Which of 9 crystals that contain fluorine has a minimum direct gap of 2.823 eV, within 0.200 eV? We calculate the minimum direct gap for one candidate at a time, with PBEsol in Quantum ESPRESSO. The table shows the formation energy for each candidate. These values come from earlier calculations.

\begin{tabular}{lrr}
\hline
candidate & structure & formation energy (eV/atom) \\
\hline
BaIF & P4/nmm & -3.0162 \\
LiMgAlF6 & P312 & -3.4329 \\
AlGaAg6F12 & R-3m & -1.6819 \\
LiAgF2 & P6\_3/mmc & -1.9141 \\
BaYSe2F & P4/mmm & -2.5500 \\
SrBrF & P4/nmm & -3.1889 \\
KBiF6 & P4\_2/mcm & -2.2238 \\
KHF2 & R-3m & -2.3653 \\
BaCaF4 & R-3m & -3.8705 \\
\hline
\end{tabular}

We choose the next candidate with a rule from earlier results. For crystals that contain fluorine, the minimum direct gap is mostly smaller when the formation energy is higher.

First we calculate LiMgAlF6. Its minimum direct gap is 7.610 eV. Too high. We need a higher formation energy, so we take LiAgF2 (−1.9141 eV/atom). It gives 1.998 eV. Linear estimate puts the formation energy at about −2.1374 eV/atom, so KBiF6 (−2.2238 eV/atom) is next. It gives 2.946 eV. This crystal meets the target of 2.823 eV. The search ends after three runs.